For Bi2Sb2Te3Se3 (Cm), the strain along [010] under uniaxial stress that brings the band gap to 0.428 eV within 0.002 eV was sought through calculations with LAK in VASP. Relaxation of the crystal structures had been carried out with PBE+D3(BJ) before these calculations. Only the values -3, -2, -1 and 0 % can be sampled in the calculations.

The search was begun at -1 %, where 0.423 eV was obtained. As the value was too low and the direction of change was not yet known, a second run was made at -3 %. It gave 0.325 eV. The direction proved wrong, and a run on the opposite side at 0 % gave 0.428 eV. As this falls within the tolerance, no further settings were examined.